## Searching crystals of three elements for a wanted volume per atom

This entry follows a search through 12 crystals of three elements for a volume per atom of 14.5 Å³, within 0.6 Å³. Each candidate is calculated in turn with r2SCAN+D3(BJ)-ATM, using the unnamed code.

We already have the mean atomic mass for all candidates, as shown here:

| candidate | structure | mean atomic mass (u) |
|---|---|---|
| GaCuO2 | P6_3/mmc | 41.32 |
| Ti2CN | R-3m | 30.44 |
| HfTiO4 | C2/m | 48.39 |
| Y3AlO6 | R3 | 38.97 |
| CsTaO3 | cubic perovskite | 72.37 |
| ZrHf3N4 | Cmmm | 85.34 |
| MgGeO3 | Cmcm | 28.99 |
| Ga4Se3S | Pm | 68.48 |
| ZrSiO4 | P2/c | 30.55 |
| ZrHf2Se6 | P-31m | 102.45 |
| Al4Se3S | P3m1 | 47.11 |
| AgPN2 | I-42d | 41.71 |

Among crystals of three elements, a higher mean atomic mass has mostly gone with a larger volume per atom in earlier results, and the search uses that as a guide.

The first candidate is GaCuO2, with a volume per atom of 10.8 Å³. That is too low, so next comes a crystal with a higher mean atomic mass: Ga4Se3S, at 68.48 u. It gives 24.0 Å³. Going by a linear estimate through the last two results, the target needs a mean atomic mass of about 48.93 u. Next is HfTiO4, closest at 48.39 u, which gives 12.7 Å³. No match this time. For the target (14.5 Å³), the results and the selection rule point to a mean atomic mass somewhere between 48.39 u and 68.48 u, and none of the candidates left to try lies there. Closest so far: HfTiO4, with 12.7 Å³.